The aim is to find the biaxial strain in the (110) plane at which the mean nearest-neighbour distance of KLaIrO4 (I4mm) reaches 2.157 Å, within 0.001 Å. Calculations with SevenNet-l3i5 in SevenNet are used to answer this. Because the runs were restricted to -0.75, 0, +0.75 and +1.5 %, intermediate settings are not considered here.

A first calculation is made at 0 % and gives 2.139 Å. Given that stretching a crystal usually moves its atoms apart, and that the present value is too low, the setting +0.75 % follows. Its result is 2.148 Å. A straight line through the last two runs reaches the target at about +1.50 %. The nearest available setting is +1.5 %, which gives 2.157 Å. This lies within the tolerance, and the search ends.

All calculations made in the course of the search appear in the following table, in chronological order.

| strain (%) | mean nearest-neighbour distance (Å) |
|---|---|
| 0 | 2.139 |
| 0.75 | 2.148 |
| 1.5 | 2.157 |